The target is a mean nearest-neighbour distance of 1.722 Å for In2Si2O7 (C2/m), with a tolerance of 0.001 Å, and the setting to be varied is the biaxial strain in the (001) plane. The calculations are done with PET-MAD-S 1.6 in UPET. Only the settings -2, -1, 0, +1 and +2 % are available for the runs.

The initial run is made at 0 % and gives 1.716 Å. Stretching a crystal usually moves its atoms apart, as is known from physics. With the current value too low, this fixes the side on which the next setting lies, and +2 % was therefore run. Its result was 1.722 Å. This is within the tolerance, and the search ends here after two runs.